This page follows a search among 10 crystals with the Heusler structure for a volume per atom of 13.780 Å³, within 0.070 Å³. Each candidate gets its own optB88-vdW calculation in SIESTA. Below, each candidate comes with its known mean atomic mass.

| candidate | mean atomic mass (u) |
|---|---|
| Al2CuIr | 77.4 |
| Ni2PdSn | 85.6 |
| TiAlNi2 | 48.1 |
| Al2PtIr | 110.3 |
| BeGaPt2 | 117.2 |
| BeAgPt2 | 126.8 |
| Al2RhIr | 87.3 |
| TiMnCo2 | 55.2 |
| CoNi2Sn | 73.8 |
| TiAlCu2 | 50.5 |

Earlier results for crystals with the Heusler structure suggest a rule of thumb. If the mean atomic mass is higher, the volume per atom is mostly larger as well, and this steers the search.

1. We start with CoNi2Sn, which gives 13.356 Å³.
2. The result is too low. Next comes Al2RhIr, whose mean atomic mass is higher at 87.3 u, and it yields 13.817 Å³.

This is the crystal we look for, and no further candidates are needed.